We search for the pressure that brings the volume per atom of HfTa3Si4 (Pmm2) to 16.24 Å³ ± 0.04 Å³. All runs use PBE in VASP. Runs are possible only at 0, 2.5, 5 and 7.5 GPa.

A first calculation at 0 GPa yields 16.51 Å³.

So far the value is too high. We know that pressure lowers the volume per atom. The search therefore moves to 5 GPa and obtains 16.02 Å³.

A linear estimate from the last two runs puts the target near 2.8 GPa. We run at 2.5 GPa, the closest setting, and get 16.24 Å³.

This is within the tolerance, so the search ends.